We look for a crystal among 10 films that contain hafnium with a surface energy of 1.1 J/m², to within 0.1 J/m². Each run covers one candidate, with r2SCAN+D3(BJ)-ATM in the unnamed plane-wave code.

The table lists the mean nearest-neighbour distance of each candidate as obtained in earlier calculations.

```
candidate       crystal structure    film  mean nearest-neighbour distance (Å)
HfTiSi3Ge(100)                 C2   6.5 Å                                 2.54
HfTiN2(001)                  Pmmn   5.3 Å                                 2.13
ScHfTaO6(100)              P4_2nm   9.6 Å                                 1.95
HfTaNbC3(110)                I4mm   9.0 Å                                 2.16
Hf2CN4(10-11)               P-3m1   8.5 Å                                 1.71
SrHfO3(100)                  Pnma  11.6 Å                                 2.11
HfAl(11-20)               WC type  10.7 Å                                 2.85
HfSiO4(110)              I4_1/amd   4.7 Å                                 1.72
HfN(001)                rock salt  18.2 Å                                 2.22
HfO2(100)                P4_2/nmc  19.7 Å                                 2.04
```

Earlier results for films that contain hafnium show that those with a larger mean nearest-neighbour distance mostly have a higher surface energy. This guides the choice.

HfAl(11-20) comes first and gives 1.6 J/m². The result is above the target, so the next candidate has a smaller mean nearest-neighbour distance. HfTiSi3Ge(100), at 2.54 Å, gives 2.0 J/m². Contrary to the rule of thumb, HfTiSi3Ge(100) moved the result away from the target. Mean nearest-neighbour distance alone does not decide it, and we go on. Since the value is too high, we pick Hf2CN4(10-11), whose mean nearest-neighbour distance is smaller at 1.71 Å. The result is 1.1 J/m². This crystal fits the target within tolerance, so the search stops here.